Among 13 crystals of space group I4/mmm, the one with a mean nearest-neighbour distance of 2.2056 Å, within 0.0400 Å, is sought. Candidates are calculated one after another with mBEEF, using VASP 6.6.1. The table below lists each candidate together with its mean atomic mass, which is already known.

```
candidate  mean atomic mass (u)
TaAl3                        65
Ti3MoC4                      36
Au2Sn                       171
Sn3Te2Se                    115
Ca2GeO4                      31
La2CuO4                      58
WSi2                         80
Ta3Nb2                      146
Ti2RuMo2                     78
Hf6Ta                       179
TiAl3                        32
Al3W                         66
TaNb6                       105
```

In selecting candidates, use was made of the observation that crystals of space group I4/mmm with a higher mean atomic mass mostly have a larger mean nearest-neighbour distance, according to earlier results.

The first candidate is Au2Sn, with a calculated mean nearest-neighbour distance of 2.7270 Å. The value exceeds the target. The next candidate therefore has a lower mean atomic mass: WSi2, at 80 u, which gives 2.5804 Å. This result is too high, so a crystal with a lower mean atomic mass is taken next: Ca2GeO4, with 31 u. It gives 1.9992 Å. By a straight line through the last two points, the target corresponds to a mean atomic mass of about 48 u. La2CuO4, with 58 u, is the closest of the remaining crystals and gives 2.2074 Å. Its value lies within the tolerance, and it is thus the crystal sought.